Among 10 crystals with the rock-salt structure we look for a crystal whose mean nearest-neighbour distance is 3.03 Å to within 0.03 Å. Each candidate is calculated separately with rev-vdW-DF2, using CP2K. The following table gives the known mean atomic mass of every candidate.

| candidate | mean atomic mass (u) |
|---|---|
| ZnSe | 72.18 |
| GeS | 52.34 |
| TiN | 30.94 |
| CsF | 75.95 |
| LaN | 76.46 |
| ScP | 37.97 |
| MoN | 54.98 |
| InN | 64.41 |
| LaP | 84.94 |
| YP | 59.94 |

The choice is guided by a trend seen in earlier results for crystals with the rock-salt structure: where the mean atomic mass is higher, the mean nearest-neighbour distance is mostly larger. The first candidate is ScP. Its mean nearest-neighbour distance comes out as 2.65 Å. The last value is too low. Choosing a higher mean atomic mass leads to YP, with a mean atomic mass of 59.94 u, which gives 2.83 Å. A straight line through the last two results puts the target at a mean atomic mass of about 84.35 u. Of the remaining candidates, LaP comes nearest (84.94 u) and gives 3.02 Å. With a result this close to 3.03 Å, this crystal is the one looked for, and the search is complete.